Runs with PBEsol in GPAW determine at which strain along [110] under uniaxial stress the uniaxial stress of NbRu (P4/mmm) equals 1.73 GPa, within 0.20 GPa. Only the settings -1, -0.5, +0.5 and +1 % are available for runs.

At -0.5 %, the first calculation yields -0.84 GPa. Because more stretching needs more tensile stress, a result that is too low points to +1 % as the next setting. That run gives 1.66 GPa. This value falls within the tolerance, and the search concludes.